Finding the biaxial strain in the (001) plane that gives NbMo3SeS7 (Pm) a chosen mean nearest-neighbour distance

This search uses r2SCAN+D3(BJ) in VASP to find the biaxial strain in the (001) plane at which NbMo3SeS7 (Pm) reaches a mean nearest-neighbour distance of 2.442 Å within 0.002 Å. Only a fixed set of settings is available for the runs, namely -3, -1.5, 0, +1.5 and +3 %.

The first run, at 0 %, gives 2.419 Å. The result so far is too low. Since stretching a crystal usually moves its atoms apart, the next setting should lie on the side that corrects this, so we ran +1.5 %, which gave 2.429 Å.

Assuming the result changes linearly through the last two runs, the target lies at about +3.5 %. Using the nearest possible setting, +3 %, we obtain 2.441 Å. This meets the target within the tolerance, and the search stops here. All together, three runs were made.